# Searching crystals of space group P2_1/c for a target band gap

In this exercise, the band gap of 12 crystals of space group P2_1/c is calculated one candidate at a time, using r2SCAN+D3(BJ)-ATM in the unnamed plane-wave code, until one comes within 0.090 eV of 2.572 eV.

For each candidate the volume per atom is known from earlier work, and the values are shown below.

```json
[
  {"candidate": "HfSe2", "volume per atom (Å³)": 22.93},
  {"candidate": "NbCl5", "volume per atom (Å³)": 29.56},
  {"candidate": "SnH20Se2C8Cl4", "volume per atom (Å³)": 11.79},
  {"candidate": "ZnH10C10Br4N2", "volume per atom (Å³)": 13.64},
  {"candidate": "SiGeO4", "volume per atom (Å³)": 8.48},
  {"candidate": "HfS2", "volume per atom (Å³)": 19.94},
  {"candidate": "HfTiO4", "volume per atom (Å³)": 11.40},
  {"candidate": "TiO2", "volume per atom (Å³)": 9.60},
  {"candidate": "NbSbO4", "volume per atom (Å³)": 13.81},
  {"candidate": "RuPSe", "volume per atom (Å³)": 16.26},
  {"candidate": "TeH3C4", "volume per atom (Å³)": 13.55},
  {"candidate": "H4C5", "volume per atom (Å³)": 9.31}
]
```

Earlier results for crystals of space group P2_1/c show that those with a larger volume per atom mostly have a smaller band gap, and we use this to guide the choice. First, RuPSe is calculated, giving a band gap of 0.344 eV. The result is below the target, so we move to a crystal with a smaller volume per atom. We choose SiGeO4 (8.48 Å³), which gives 4.053 eV. A straight line through the last two results puts the target at a volume per atom of about 11.59 Å³. Of the remaining candidates, HfTiO4 comes nearest (11.40 Å³), and it gives 2.565 eV. As this falls within the tolerance, the search ends with this crystal, after three runs in total.